The search looks among 14 crystals that contain tin for one with a Young's modulus of 61 GPa, to within 8 GPa. Candidates are calculated one after the other with MACE-MPA-0 in MACE 0.3.16.

The table below lists the formation energy of every candidate, taken from earlier calculations.

```
candidate	formation energy (eV/atom)
Sr3Ti2SnO9 (P-3m1)	-2.975
Li2CoSnS4 (I-42m)	-0.700
Mg2SnO4 (spinel)	-2.382
Ta3Nb3Sn2 (Pmm2)	-0.131
SiGeSn2O8 (P-1)	-1.992
MoSnS4 (Imma)	-0.431
CaMg5GeSnO2 (Amm2)	-1.201
Ge11Sn (P3m1)	0.019
SrAu2SnO4 (P-3m1)	-1.216
Cd2SnO4 (spinel)	-1.373
Au2SnBi (P-6m2)	-0.125
Zn3CdSn2O8 (Pm)	-1.567
CoNiSn8 (C222)	-0.081
TlSn2SbO6 (Amm2)	-1.451
```

The choice is guided by a trend seen in earlier results for crystals that contain tin: those with a higher formation energy mostly show a lower Young's modulus.

The calculation for Mg2SnO4, the first candidate, gives 176 GPa.

The result is above the target. The next candidate, CaMg5GeSnO2, has a higher formation energy of -1.201 eV/atom and gives 103 GPa.

On a straight line through the two latest results, the target corresponds to a formation energy near -0.522 eV/atom. Next is MoSnS4, the closest of those left at -0.431 eV/atom. It gives 54 GPa.

That matches the target of 61 GPa, and the search stops with this crystal.